**Which value of the biaxial strain in the (001) plane gives ZrHfGe2O8 (I-4) the required mean nearest-neighbour distance**

The task: find the biaxial strain in the (001) plane at which ZrHfGe2O8 (I-4) has a mean nearest-neighbour distance of 1.872 Å, give or take 0.002 Å. Each trial is a PBE calculation run in VASP. Keep in mind that results can be obtained for -2, -1, 0, +1 and +2 % only, so those are the settings we can check.

At 0 %, the first calculation gives 1.853 Å. With the result too low, we use a piece of physics: stretching a crystal usually moves its atoms apart. That puts the next setting at +1 %, and the calculation gives 1.863 Å. A straight line through the last two runs reaches the target at about +1.9 %. The nearest available setting is +2 %, and it gives 1.873 Å. We are within the tolerance now, and the search stops.